## Finding the right formation energy among crystals of space group P-3m1

Among 13 crystals of space group P-3m1, one was sought with a formation energy of -0.7240 eV/atom, within 0.1000 eV/atom. The LDA calculations, run in Quantum ESPRESSO, took one candidate at a time.

For each candidate, the mean nearest-neighbour distance was known from previous calculations. These values are collected in the following table.

```json
[
  {"candidate": "Pt2Ge3", "mean nearest-neighbour distance (Å)": 2.538},
  {"candidate": "NbCrMo2N4", "mean nearest-neighbour distance (Å)": 2.103},
  {"candidate": "BeAl2Rh3", "mean nearest-neighbour distance (Å)": 2.470},
  {"candidate": "AlIn2N3", "mean nearest-neighbour distance (Å)": 2.181},
  {"candidate": "TaMo2", "mean nearest-neighbour distance (Å)": 2.713},
  {"candidate": "Al5InN6", "mean nearest-neighbour distance (Å)": 2.045},
  {"candidate": "Sr2CaF6", "mean nearest-neighbour distance (Å)": 2.365},
  {"candidate": "Be2AlRh3", "mean nearest-neighbour distance (Å)": 2.400},
  {"candidate": "MgPb2S3", "mean nearest-neighbour distance (Å)": 2.767},
  {"candidate": "NbMo2", "mean nearest-neighbour distance (Å)": 2.720},
  {"candidate": "Ba2SrTi3O9", "mean nearest-neighbour distance (Å)": 2.118},
  {"candidate": "Sr3ZrTi2O9", "mean nearest-neighbour distance (Å)": 2.097},
  {"candidate": "RuMo", "mean nearest-neighbour distance (Å)": 2.639}
]
```

The choice of candidates drew on a pattern seen earlier in crystals of space group P-3m1: where the mean nearest-neighbour distance was larger, the formation energy was mostly higher as well.

The search began with Al5InN6, which gave -1.2688 eV/atom. That was too low, so the next candidate had a larger mean nearest-neighbour distance: Ba2SrTi3O9, with 2.118 Å. It gave -3.5343 eV/atom. Contrary to the rule of thumb, Ba2SrTi3O9 took the value further from the target. The mean nearest-neighbour distance alone did not decide the outcome, and the search continued. With the result too low, the next pick was RuMo, whose mean nearest-neighbour distance was larger at 2.639 Å. It gave 0.1174 eV/atom. The last two points, on a straight line, placed the target at a mean nearest-neighbour distance of about 2.519 Å. Among those left, Pt2Ge3 with 2.538 Å came closest. Its result was -0.2435 eV/atom. A linear estimate from the last two results pointed to a mean nearest-neighbour distance of roughly 2.404 Å. The closest candidate left was Be2AlRh3 (2.400 Å), which gave -0.7873 eV/atom. That was close enough to -0.7240 eV/atom, so this crystal was the one the search had been looking for. It took five runs.